Crystals that contain nickel screened for a target elastic constant C11

The task is to find, among 15 crystals that contain nickel, one whose elastic constant C11 equals 224.12 GPa within 8.00 GPa. Calculations with PET-OMat-S in UPET are done one candidate at a time.

Earlier calculations give the volume per atom for every candidate. The following table lists them.

| candidate | volume per atom (Å³) |
|---|---|
| CoNi2Pd (P4/mmm) | 11.998 |
| Mn2Ni9Pt (P4/mmm) | 11.563 |
| YbNi2SiGe (I4mm) | 15.185 |
| Ni3Sb (R-3m) | 14.538 |
| TaAlNiRu (P4mm) | 14.227 |
| CoNiPdIrSi8 (R3m) | 14.431 |
| In2NiO4 (spinel) | 13.241 |
| LaNiAg (P-6m2) | 22.436 |
| Ti4CrFe2Ni (R3m) | 13.201 |
| NiPdRuSi6 (P3m1) | 14.906 |
| NiCu2Ag (R-3m) | 13.115 |
| Ni2RuSi6 (P-3m1) | 13.973 |
| VFeNi3Pt3 (P-4m2) | 13.148 |
| SrNiS3 (P6_3/mmc) | 20.340 |
| AlNiCu2 (F-43m) | 11.956 |

Earlier results suggest a rule that holds for crystals that contain nickel. Where the volume per atom is larger, the elastic constant C11 is mostly lower. We follow this rule in choosing candidates.

A first calculation, for CoNiPdIrSi8, gives an elastic constant C11 of 206.01 GPa. This is too low. The next candidate should have a smaller volume per atom. We take Ni2RuSi6, with a volume per atom of 13.973 Å³. It gives 187.61 GPa. This result for Ni2RuSi6 runs against the rule of thumb. Other factors besides the volume per atom play a part. The search proceeds. Since the last result is too low, the next candidate has a smaller volume per atom: CoNi2Pd, at 11.998 Å³, giving 333.58 GPa. A linear estimate from the last two results points to a volume per atom near 13.479 Å³. The closest candidate left is In2NiO4, with 13.241 Å³. Its value is 145.12 GPa. A straight line through the two latest results suggests a volume per atom of about 12.720 Å³. Since NiCu2Ag lies nearest, at 13.115 Å³, it is calculated next. The value is 221.26 GPa. The result matches the target of 224.12 GPa. This crystal is the one sought.